At what pressure does the lattice parameter a of WMo3N4 (P6_3mc) reach 5.6967 Å, within 0.0020 Å? To be settled by r2SCAN+SOC calculations in the unnamed plane-wave code. We are restricted to 0, 2.5, 5 and 7.5 GPa. Any other setting cannot be run.

Began at 7.5 GPa and got 5.6812 Å.

5 GPa next, because the value is too low and pressure usually shortens the lattice parameters. Result: 5.6960 Å. That meets the target of 5.6967 Å within tolerance. No further runs needed.